This search determines the strain along [110] under uniaxial stress that brings the volume per atom of TaMnAlCo (F-43m) to 13.208 Å³, within 0.007 Å³. Calculations use PW91 and are performed in VASP 6.6.1. Runs are available only at the following settings: -0.75, 0, +0.75 and +1.5 %.

Run 1, at 0 %: 13.113 Å³. As stretching a crystal usually gives it more volume, a value that is too low indicates on which side to continue. The next run uses +1.5 % and yields 13.210 Å³. The result agrees with the target of 13.208 Å³ within the tolerance. The search is complete after two runs. An interpolated estimate for reaching exactly 13.208 Å³ is +1.469 %.